### Adjustment of biaxial strain in the (100) plane for a prescribed strain normal to the plane of ZrO2 (P2_1/c)

The biaxial strain in the (100) plane at which the strain normal to the plane of ZrO2 (P2_1/c) comes to 0.623 %, within 0.100 %, is sought. Calculations were performed with PBE in VASP 6.6.1. No settings other than -1.6, -0.8, +0.8 and +1.6 % were considered in the calculations.

At +0.8 %, the first run yields −0.595 %. The next run used −1.6 %, which gave 1.204 %. This setting was chosen on the side indicated by physics, since a crystal that is stretched in a plane usually gets thinner across it and the preceding value was too low. The target is estimated at about −0.82 % by a straight line through the two latest runs. The nearest setting that can be used is −0.8 %, and it gives 0.605 %. The target 0.623 % is thereby reached within the tolerance, and no further runs were made.